The question to be answered is at which thickness of a film with (100) faces the electron affinity of BeCdSn2P4 (I-4) reaches 3.96 eV, within 0.02 eV. It is answered by calculations with r2SCAN in the unnamed plane-wave code. The settings at which a calculation may be performed are restricted to 5.7, 8.5, 11.3 and 14.2 Å.

The first run, at 14.2 Å, gives 4.69 eV. The first run is made at an extreme setting and yields a value that is too high. The remaining settings all lie on one side of it, so 8.5 Å is chosen next. The result is 3.90 eV. The results at 8.5 Å and 14.2 Å bracket the target. A run is therefore made at 11.3 Å, between the two, and 3.96 eV is found. The required value, 3.96 eV, is reproduced within the tolerance, and the search is concluded.